This memo describes a search for the strain along [100] under uniaxial stress at which AlGaIn4P6 (Cm) has a minimum direct gap of 1.002 eV, within 0.004 eV. Each run is a calculation with PBEsol in VASP. The available settings are limited to -3, -1.5, 0, +1.5 and +3 %, and no runs are possible between or beyond them.

We start at 0 %, which gives 0.963 eV. The value is too low, and a single run does not indicate the direction. A second run at -3 % therefore follows, and it gives 1.012 eV. The results at -3 % and 0 % bracket the target. A run at -1.5 %, between them, gives 1.002 eV. That result is close enough to 1.002 eV, and the search stops.